**Finding the biaxial strain in the (100) plane at which Sb2Se3 (Pnma) reaches a target strain normal to the plane**

The task is to tune the biaxial strain in the (100) plane for Sb2Se3 (Pnma) until its strain normal to the plane is 1.17 %, give or take 0.20 %. Each run is an LDA calculation in CP2K 2026.2. Only -2, -1, +1 and +2 % can be used as settings.

The search begins at +2 %, where the value is -2.05 %. We try -1 % next, because the value is too low and a crystal that is stretched in a plane usually gets thinner across it. The run gives 1.28 %. This is within the tolerance. The search ends after two runs.